Among 14 films that contain silicon, I searched for one whose work function is 4.633 eV to within 0.080 eV. Each candidate was calculated separately with PBEsol in Quantum ESPRESSO.

The mean nearest-neighbour distance of each candidate is known from earlier calculations and is listed below.

| candidate | crystal structure | film | mean nearest-neighbour distance (Å) |
|---|---|---|---|
| La2HgSi2Pb(010) | Imm2 | 9.1 Å | 2.7454 |
| Mo2SiC(100) | Pmn2_1 | 8.9 Å | 2.1175 |
| VSi2(0001) | P6_422 | 12.6 Å | 2.4654 |
| TiPtSi2(010) | P2_1/m | 5.6 Å | 2.4523 |
| SiGe2C(010) | Cm | 7.9 Å | 2.0468 |
| SrSi2(110) | I4_1/amd | 4.7 Å | 2.5935 |
| SiC(10-10) | NiAs type | 7.4 Å | 1.9808 |
| YTaBe2Si2(11-20) | P-3m1 | 7.4 Å | 2.3490 |
| V2SiC(11-20) | R-3m | 4.3 Å | 2.0564 |
| TiWSi2(100) | Imm2 | 9.3 Å | 2.5117 |
| CoNiSi(010) | Pnma | 3.6 Å | 2.3010 |
| PdSi(001) | Pnma | 12.2 Å | 2.4204 |
| PtIrSi2(100) | Pmn2_1 | 5.3 Å | 2.3481 |
| LaSi(010) | Pnma | 7.9 Å | 2.7431 |

Earlier results for films that contain silicon link the two properties: a larger mean nearest-neighbour distance mostly means a smaller work function. I pick the candidate accordingly. My first calculation was for SiC(10-10). It gave 6.082 eV. The result is above the target. Next came PdSi(001), with a larger mean nearest-neighbour distance of 2.4204 Å, which gave 4.622 eV. This is the crystal the search was meant to find, and no further candidates need checking.